Runs in GPAW with HSE06@PBE are used to find the pressure at which the minimum direct gap of RbLiTa2O6 (Fm-3m) comes to 3.991 eV, to within 0.005 eV. The structures used here were relaxed in advance at the PBEsol level. The available settings are 0, 2.5, 5, 7.5 and 10 GPa, and no others.

The search begins at 2.5 GPa, which gives 4.020 eV.

The value is above the target. With only one run the direction is unclear, so 0 GPa is tried next, giving 3.991 eV. This lies close enough to the target of 3.991 eV, and the search stops after two runs.